Searching crystals of three elements for a given maximum zone-centre phonon frequency without LO shift

Which of these 10 crystals of three elements has a maximum zone-centre phonon frequency without LO shift of 133 cm⁻¹, within 20 cm⁻¹? We'll check them one by one, using PBE in SIESTA.

First, the mean nearest-neighbour distance of each candidate. These come from earlier calculations.

<table>
<tr><th>candidate</th><th>structure</th><th>mean nearest-neighbour distance (Å)</th></tr>
<tr><td>TaAgRu2</td><td>Heusler</td><td>2.7339</td></tr>
<tr><td>SnPbSe2</td><td>R-3m</td><td>3.0785</td></tr>
<tr><td>YNi4Cu</td><td>Cmmm</td><td>2.4899</td></tr>
<tr><td>In3Sb2As</td><td>I-4m2</td><td>2.7975</td></tr>
<tr><td>TaNiSi</td><td>half-Heusler</td><td>2.4576</td></tr>
<tr><td>TiNiSn</td><td>half-Heusler</td><td>2.5797</td></tr>
<tr><td>ZnHgS2</td><td>P3m1</td><td>2.4403</td></tr>
<tr><td>MgGeN2</td><td>R-3m</td><td>2.1191</td></tr>
<tr><td>ScBN2</td><td>R3m</td><td>1.7155</td></tr>
<tr><td>Na5LiS6</td><td>Amm2</td><td>2.5214</td></tr>
</table>

For crystals of three elements, a larger mean nearest-neighbour distance mostly goes with a lower maximum zone-centre phonon frequency without LO shift. That is what earlier results show. So it guides our choice.

1. First candidate: In3Sb2As. Result: 189 cm⁻¹.
2. Too high. So next we want a larger mean nearest-neighbour distance. That's SnPbSe2, at 3.0785 Å. It gives 135 cm⁻¹.

So this is the crystal we were looking for.